I looked for a crystal among 10 crystals that contain lead with a volume per atom of 12.95 Å³, within 0.10 Å³, calculating the volume per atom for one candidate at a time with PBE+U in VASP. For all candidates, the mean atomic mass is known beforehand. The values are listed below.

```
candidate              mean atomic mass (u)
Gd2Pd2Pb (P4/mbm)                       147
Co2Si4Pb3O14 (C2)                        47
Ti4Ni3PbO12 (Im-3)                       38
NiPbO3 (R3c)                             63
NbVPbO6 (R3)                             50
V2PbP4O14 (P-1)                          31
BaTiSnPbO6 (F-43m)                       61
Mn2Pb3O6 (R-3c)                          75
Fe2Pb3O8 (C2)                            66
EuSiPbO4 (P2_12_12_1)                    64
```

To choose among the candidates, I relied on earlier results for crystals that contain lead: in these, the volume per atom is mostly larger where the mean atomic mass is higher.

For the first candidate, Mn2Pb3O6, the calculation gives 14.42 Å³.

Because this is too high, I picked BaTiSnPbO6 next, with a lower mean atomic mass (61 u). The calculation yields 13.61 Å³.

Linearly, the last two results suggest a mean atomic mass of roughly 50 u. The nearest remaining candidate, NbVPbO6 (50 u), gives 13.80 Å³.

The result for NbVPbO6 moved away from the target, contrary to the rule of thumb, so the mean atomic mass is clearly not the only factor. I continued the search from here. Since the result exceeds the target, the next candidate has a lower mean atomic mass. I took Ti4Ni3PbO12 (38 u) and obtained 10.70 Å³.

A linear estimate from the last two points gives a mean atomic mass of about 47 u, so I chose Co2Si4Pb3O14, whose mean atomic mass of 47 u is the nearest among the remaining candidates. This gives 12.95 Å³.

This crystal is therefore the one I was looking for.